Which of 12 crystals that contain boron reaches a bulk modulus of 249.44 GPa, within 8.00 GPa? To answer this, the bulk modulus is calculated with PBEsol in VASP 6.6.1, one candidate after another. The table below gives the volume per atom of the candidates, taken from earlier calculations.

\begin{tabular}{lr}
\hline
candidate & volume per atom (Å³) \\
\hline
GaBN2 (R3m) & 8.6 \\
B3PN2 (Imm2) & 7.6 \\
Ti2VB6 (R-3m) & 8.1 \\
B3BiSbAs (P3m1) & 17.2 \\
ZrVB2 (P4/mmm) & 11.9 \\
AlWB (Cmcm) & 11.5 \\
Sc3HfB8 (P6/mmm) & 9.8 \\
BPS2O2 (C2) & 14.9 \\
In2BAsP2 (Imm2) & 20.8 \\
HfAlB4 (Pmmm) & 9.1 \\
VMo2B6 (R-3m) & 8.3 \\
AlB3P4 (Amm2) & 13.7 \\
\hline
\end{tabular}

Previous results for crystals that contain boron suggest an opposing trend: where the volume per atom is larger, the bulk modulus is mostly lower, and the search draws on this.

The search opens with Sc3HfB8, for which the bulk modulus comes to 216.81 GPa.

Since this is too low, a crystal with a smaller volume per atom is taken next: VMo2B6, with a volume per atom of 8.3 Å³, which gives 311.14 GPa.

A linear estimate based on the last two results suggests a volume per atom of about 9.3 Å³. Of the remaining crystals, HfAlB4 (9.1 Å³) lies nearest to this, and its result is 233.48 GPa.

A linear estimate from the two latest results gives a volume per atom of about 8.9 Å³ for the target, and GaBN2, which at 8.6 Å³ comes nearest among the remaining crystals, gives 245.64 GPa.

This is accordingly the crystal that the search set out to find.